Screening crystals of space group R-3m that contain oxygen for a specified shear modulus

Among 9 crystals of space group R-3m that contain oxygen, we seek a shear modulus of 82.97 GPa, within 2.00 GPa. Each trial is one PET-OMat-S calculation in UPET. Below, volume per atom for each candidate, taken from earlier calculations.

```
candidate  volume per atom (Å³)
AlInAu2O4                  13.3
CdNiO2                     11.4
CuRhO2                     12.0
AuAsO2                     14.9
AuPO2                      13.4
NiO                         9.4
AlGaAu2O4                  12.0
Cu2SO                      11.8
CaPd4O8                    14.5
```

For crystals of space group R-3m that contain oxygen, earlier results show that those with a larger volume per atom mostly have a lower shear modulus, so the choice follows volume per atom. Calculating AlInAu2O4 first yields a shear modulus of 41.81 GPa. This is too low, so a crystal with a smaller volume per atom comes next: NiO, with a volume per atom of 9.4 Å³. It gives 89.84 GPa. The result is above the target, so we move to a larger volume per atom and take Cu2SO, at 11.8 Å³. Result: 42.20 GPa. Since the value is too low, CdNiO2 follows, its volume per atom being smaller at 11.4 Å³. It yields 64.47 GPa. The results so far and the rule guiding the search place the volume per atom of the wanted crystal between 9.4 Å³ and 11.4 Å³. No untried candidate lies in this range, so the search ends without a match. The closest result was that of NiO, at 89.84 GPa.